Calculations with PBEsol in VASP 6.6.1 were used to locate the share of P replaced by As at which the lattice parameter c of Mg2PBr (P-6m2) came to 5.3679 Å, within 0.0050 Å. Only the settings 0, 33.3, 66.7 and 100 % were available for the calculations.

The starting point was 100 %, with a result of 5.4302 Å. An extreme setting was used first, and its result was too high. This left settings on one side only. Of these, 33.3 % was calculated next, with a result of 5.3647 Å. The result was accordingly accepted as matching the target of 5.3679 Å, and the search was stopped.